Among 13 films with (111) faces, the aim is to find one with a surface energy of 1.31 J/m², within 0.07 J/m², calculating one candidate at a time with PBE in GPAW.

Earlier calculations give the mean nearest-neighbour distance of each candidate, as listed below.

```
candidate      crystal structure    film  mean nearest-neighbour distance (Å)
Ni(111)                      fcc   4.1 Å                                 2.44
ZnPt3(111)            Cu3Au type   6.8 Å                                 2.75
CeB6(111)                  Pm-3m   7.1 Å                                 1.81
Ag(111)                      fcc   7.2 Å                                 2.91
Be2B(111)           antifluorite  10.6 Å                                 1.95
Rb2Se(111)          antifluorite  18.4 Å                                 3.51
Rb2SnBr6(111)              Fm-3m  19.1 Å                                 2.90
AlCu3(111)            Cu3Au type   4.3 Å                                 2.61
Pd(111)                      fcc   9.1 Å                                 2.78
CdF2(111)               fluorite  19.0 Å                                 2.37
VPt3(111)             Cu3Au type   4.5 Å                                 2.55
BaF2(111)               fluorite   3.6 Å                                 2.70
In2Pt(111)          antifluorite   7.5 Å                                 2.79
```

As earlier results for films with (111) faces show, those with a larger mean nearest-neighbour distance tend to have a lower surface energy, which serves as a guide in choosing candidates.

Starting with Rb2Se(111), the calculation gives 0.14 J/m².

To bring the value up, the next candidate is ZnPt3(111), whose mean nearest-neighbour distance is smaller at 2.75 Å. The result is 1.40 J/m².

The last two results, joined by a straight line, point to a mean nearest-neighbour distance of about 2.80 Å. With 2.79 Å, In2Pt(111) comes closest of the remaining candidates. Its result is 0.70 J/m².

Since the value is too low, a crystal with a smaller mean nearest-neighbour distance is chosen next. This is Pd(111), with 2.78 Å, and it gives 1.30 J/m².

Here the tolerance is met, and this crystal is the one that was looked for.